Among 12 crystals of space group Ima2, we look for one with a longitudinal speed of sound of 8.41 km/s, to within 0.10 km/s. Candidates are calculated one after another with PET-OMat-S in UPET.

For each candidate, the mean nearest-neighbour distance is already available from previous calculations:

| candidate | mean nearest-neighbour distance (Å) |
|---|---|
| InCuSe2 | 2.4835 |
| InBAsP | 2.2118 |
| CdHgSeS | 2.6155 |
| MnFeB | 2.1261 |
| HfWSi | 2.6129 |
| FeCoB | 2.1292 |
| Li2AlGaGe2 | 2.6040 |
| Al2PN | 2.0465 |
| AlCuSn | 2.6797 |
| K2NaAlAsP | 2.8325 |
| FeNiB | 2.1351 |
| NbCoMo | 2.5298 |

In earlier results for crystals of space group Ima2, the mean nearest-neighbour distance and the longitudinal speed of sound mostly move in opposite directions: a larger mean nearest-neighbour distance, a lower longitudinal speed of sound. This trend guides the search among the candidates.

1. First candidate: FeCoB, with 7.19 km/s.
2. The last result is too low, so the next candidate has a smaller mean nearest-neighbour distance: Al2PN, with 2.0465 Å. It gives 8.45 km/s.

The tolerance is met, and the search ends with this crystal.